We look among 14 single layers that contain selenium for one with an electron affinity of 3.74 eV, within 0.07 eV. The electron affinity is calculated with PBE in Quantum ESPRESSO 7.5, one candidate after another. The geometries entering these calculations come from an earlier relaxation with PBEsol. For each candidate, the band gap is already known from earlier calculations, and we list it below.

```
candidate  band gap (eV)
WMoTe2Se2            1.3
PtSe2                1.4
CrPSe4               0.3
PtSnSe4              0.8
WSeC                 0.0
WSe2                 1.7
Zr3SeS5              1.0
BiSb3Se6             0.6
SnAsSe3              0.7
MoSe2                1.6
PdPtSe2S2            1.3
Sn3Se4S2             1.0
HgPSe2S              1.5
MoTeSe               1.2
```

To guide the choice, we rely on earlier results for single layers that contain selenium: in these, a larger band gap is mostly found together with a smaller electron affinity.

Starting with PtSnSe4, we obtain an electron affinity of 4.58 eV. The result lies above the target, and we therefore turn to a crystal with a larger band gap: HgPSe2S, whose band gap is 1.5 eV. It gives 4.32 eV. Since the value is too high, we choose WSe2, which has a larger band gap of 1.7 eV. The calculation yields 3.41 eV. A linear estimate based on the last two points places the target at a band gap of roughly 1.6 eV. We therefore calculate MoSe2, whose band gap of 1.6 eV is closest, and obtain 3.72 eV. This crystal therefore meets the target of 3.74 eV within the tolerance, and the search ends after four runs.